The pressure is to be found at which GaNi2Cu2Ag3 (Pmmm) has a lattice parameter a of 3.7751 Å, within 0.0040 Å. Calculations are done with PET-MAD-S 1.6 in UPET 0.3.1. Runs can be performed at the following settings only: 0, 3, 6, 9 and 12 GPa.

At 0 GPa, the first result is 3.7981 Å. So far the result is too high. It is known that pressure usually shortens the lattice parameters. The next setting was therefore 3 GPa, which gave 3.7762 Å. This is within the tolerance of the target, and the search ends.